## Setting the density of Fe4CoNi4Pt (Pm) by adjusting the biaxial strain in the (001) plane

Using MACE-MPA-0 as run in MACE, calculations are performed for Fe4CoNi4Pt (Pm) at several values of the biaxial strain in the (001) plane until its density lies within 0.030 g/cm³ of 9.532 g/cm³. Runs can be carried out only at 0, +1.5, +3 and +4.5 %, so the answer has to be found among these settings.

The initial run is made at 0 % and gives 9.900 g/cm³.

So far the value is too high. Since stretching a crystal usually lowers its density, the next setting should lie on the side that corrects this, and +3 % was chosen. It gave 9.514 g/cm³.

With this result the target of 9.532 g/cm³ is met within the tolerance, and the search ends.